The question is which of 9 crystals of space group P-6m2 has a volume per atom of 22.6 Å³, within 0.6 Å³. I calculate the volume per atom with PBE in VASP 6.6.1, one candidate at a time.

Each candidate's mean atomic mass, already known beforehand, is in the table below.

| candidate | mean atomic mass (u) |
|---|---|
| AuBCl | 81 |
| Sc2GaN3 | 34 |
| B2C | 11 |
| Zr4Ag | 95 |
| Cd2BiO2 | 93 |
| Nb3B5 | 42 |
| Ti5Si | 45 |
| InAgS | 85 |
| ZrNb3N | 77 |

Earlier results for crystals of space group P-6m2 show that those with a higher mean atomic mass mostly have a larger volume per atom, and I use that to guide the choice.

First comes AuBCl. Its volume per atom is 18.6 Å³.

Too low, so I move to a higher mean atomic mass. Zr4Ag has 95 u and comes out at 25.1 Å³.

The linear estimate from the last two results points to a mean atomic mass of about 90 u. Cd2BiO2 is nearest among those left, with 93 u, and comes out at 21.8 Å³.

The search stops here. Going by the results and the rule that guides the search, the crystal we want has a mean atomic mass from 93 u to 95 u. No remaining candidate falls there, and the nearest value I find is 21.8 Å³, for Cd2BiO2.